Search over biaxial strain in the (001) plane for the target strain normal to the plane of MgAl3 (Cmmm)

For MgAl3 (Cmmm), the biaxial strain in the (001) plane is varied until the strain normal to the plane equals 2.43 % within 0.30 %. Each run is a PBE calculation in GPAW 26.7.0. The accessible settings are limited to -3, -1.5, +1.5 and +3 %.

The first run, at +3 %, gives -3.36 %. Value so far: too low. Known behaviour: a crystal that is stretched in a plane usually gets thinner across it. Next setting: -1.5 %, result 1.28 %. The last two runs, joined by a straight line, give an estimate of about -2.6 %. The next run is at -3 %, the nearest setting available, and gives 2.54 %. The target of 2.43 % is met within tolerance, and the search stops here.